### Selection by surface energy among films with (100) faces that contain tungsten

Calculations with PET-MAD-S 1.6 in UPET are used to identify, among 10 films with (100) faces that contain tungsten, a crystal with a surface energy of 3.27 J/m², within 0.07 J/m². Candidates are taken one at a time. The table below lists the mean nearest-neighbour distance of each candidate as obtained in earlier calculations.

| candidate | crystal structure | film | mean nearest-neighbour distance (Å) |
|---|---|---|---|
| RuWO4(100) | Cmmm | 13.6 Å | 1.908 |
| WSiGe(100) | I4mm | 9.9 Å | 2.595 |
| TaWMoSi6(100) | Fmm2 | 9.1 Å | 2.558 |
| Nb2RuWN3(100) | Imm2 | 6.3 Å | 2.087 |
| WMo(100) | C2/m | 8.9 Å | 2.659 |
| TiW2(100) | C2/m | 15.7 Å | 2.673 |
| TiWO4(100) | Pmma | 7.9 Å | 1.852 |
| W3Mo2Si10(100) | C2/m | 8.3 Å | 2.549 |
| WMoSi2Ge2(100) | C2/m | 8.1 Å | 2.558 |
| NbW2Si6(100) | C2/m | 8.0 Å | 2.537 |

Among films with (100) faces that contain tungsten, earlier calculations indicate that those with a larger mean nearest-neighbour distance generally also have a higher surface energy, and the selection was made on this basis.

The search begins with TiWO4(100), which gives 1.20 J/m². To raise the result, a candidate with a larger mean nearest-neighbour distance is selected: TiW2(100) (2.673 Å), giving 3.31 J/m². TiW2(100) yields 3.31 J/m², which satisfies the target of 3.27 J/m², and the search ends after two runs.